Using HSE06 in the unnamed code, we went through 10 germanium-doped crystals one candidate at a time, looking for one with a maximum gap near the Fermi level of 4.07 eV, within 0.20 eV. The following table collects the distance to the site's neighbours for each candidate, as obtained in earlier calculations.

| candidate | crystal structure | defect | mean distance to neighbours (Å) |
|---|---|---|---|
| MgB4 | Pnma | Ge-doped, cell of 40 atoms | 2.05 |
| Sr4SnO6 | R-3c | Ge-doped, cell of 44 atoms | 1.96 |
| LaGaSe2O | Pca2_1 | Ge-doped, cell of 40 atoms | 2.51 |
| CaCuAs | P6_3/mmc | Ge-doped, cell of 24 atoms | 2.40 |
| In3AgP2Te2 | P-4m2 | Ge-doped, cell of 32 atoms | 2.60 |
| ZnSe | wurtzite | Ge-doped, cell of 36 atoms | 2.69 |
| Si2CN4 | Aea2 | Ge-doped, cell of 28 atoms | 1.64 |
| TiFe4Si3 | P4/mmm | Ge-doped, cell of 32 atoms | 2.39 |
| SiC2N4 | Pn-3m | Ge-doped, cell of 56 atoms | 1.62 |
| InSb | wurtzite | Ge-doped, cell of 36 atoms | 2.64 |

Earlier work on germanium-doped crystals shows that their distance to the site's neighbours and maximum gap near the Fermi level mostly move in opposite directions: a larger distance to the site's neighbours tends to mean a smaller maximum gap near the Fermi level. This informs our choice. The first candidate is Ge-doped CaCuAs, with a maximum gap near the Fermi level of 0.30 eV. This is too low, so we turn to a crystal with a smaller distance to the site's neighbours: Ge-doped SiC2N4, whose distance to the site's neighbours is 1.62 Å. It gives 4.06 eV. The result falls within the tolerance, so this is the crystal the search was after.